# Target volume per atom for Si2Ge3Sn (Cc): search over the biaxial strain in the (001) plane

We search for the biaxial strain in the (001) plane that brings the volume per atom of Si2Ge3Sn (Cc) to 24.81 Å³ ± 0.06 Å³. All runs use PBE in VASP. The available settings are -1.5, -0.75, 0, +0.75 and +1.5 %. No other settings can be run.

We start at 0 %. The result is 24.20 Å³. So far the value is too low. We know that stretching a crystal usually gives it more volume. The search therefore moves to +0.75 % and obtains 24.50 Å³. Drawing a straight line through the last two results gives about +1.52 %. At +1.5 %, the nearest setting, the result is 24.80 Å³. This is within the tolerance, so the search ends.